The question is which of 10 crystals that contain tin reaches a band gap of 2.0 eV, to within 0.1 eV. Each candidate is calculated separately with PBEsol, using CP2K 2026.2. All structures had first been relaxed with PBE. The properties were then calculated with another method.

We already know the mean atomic mass of each candidate. These values are listed here.

\begin{tabular}{lrr}
\hline
candidate & structure & mean atomic mass (u) \\
\hline
Ge11Sn & Cm & 76.5 \\
Ge2Sn3O10 & Cmmm & 44.1 \\
Ba3ZrNbSnO9 & Amm2 & 57.3 \\
Ca2SnTeO6 & C2/m & 42.2 \\
CdSiGeSnO7 & P1 & 40.3 \\
CuAg2Sn & Pmn2\_1 & 99.5 \\
InPd5Sn & R3m & 109.4 \\
Ge3SnO8 & Pmmm & 38.7 \\
WSnO5 & I4mm & 54.6 \\
SiGeSnO6 & P2 & 35.0 \\
\hline
\end{tabular}

Among crystals that contain tin, a higher mean atomic mass mostly goes with a smaller band gap, as earlier results show. We use this to choose among the candidates.

Starting with InPd5Sn, we obtain 0.0 eV.

This is too low, so the next candidate should have a lower mean atomic mass. We take Ba3ZrNbSnO9, whose mean atomic mass is 57.3 u. It gives 0.0 eV.

To raise the result, we choose a lower mean atomic mass. The candidate SiGeSnO6 (35.0 u) gives 2.7 eV.

Linear estimate from the last two results: mean atomic mass about 40.8 u. The nearest remaining candidate, CdSiGeSnO7 at 40.3 u, gives 1.9 eV.

This crystal meets the target of 2.0 eV within the tolerance. The search ends here, after four runs.